Mean nearest-neighbour distance across crystals of 5 elements: looking for a match

Target: a mean nearest-neighbour distance of 2.58 Å, within 0.03 Å, among 12 crystals of 5 elements. Calculations are PET-OMat-S in UPET, one candidate per run. Known beforehand for all candidates: the mean atomic mass, as follows.

| candidate | structure | mean atomic mass (u) |
|---|---|---|
| Zn2CdHgTe2Se2 | Pm | 107 |
| Sc3Al3Ga5BN12 | P31m | 31 |
| TiZnCu2Se2S2 | Ama2 | 58 |
| GaCuHg2Se3S | Cm | 100 |
| ScAlIn4As5N | P3m1 | 77 |
| Al3Ga3Bi2SbAs3 | Cm | 88 |
| MnCu2SnSe2S2 | P-42_1m | 65 |
| K2Li2HfTiN4 | I-42m | 37 |
| CsKLiLaCl6 | F-43m | 53 |
| NaLiMgMn3O8 | R3m | 25 |
| Zn2Be2Te2SeS | P3m1 | 64 |
| Li8Ga2Au4AsP | Pm | 68 |

For crystals of 5 elements, earlier results suggest that when the mean atomic mass is higher, the mean nearest-neighbour distance is mostly larger as well. That guides my next pick. The first candidate is K2Li2HfTiN4, and its mean nearest-neighbour distance comes out as 2.18 Å. To bring the value up I chose ScAlIn4As5N, whose mean atomic mass of 77 u is higher. Its result is 2.47 Å. The last two results point, along a straight line, to a mean atomic mass near 92 u. I ran Al3Ga3Bi2SbAs3, whose mean atomic mass is 88 u, and got 2.56 Å. That matches 2.58 Å within tolerance, so I have my crystal.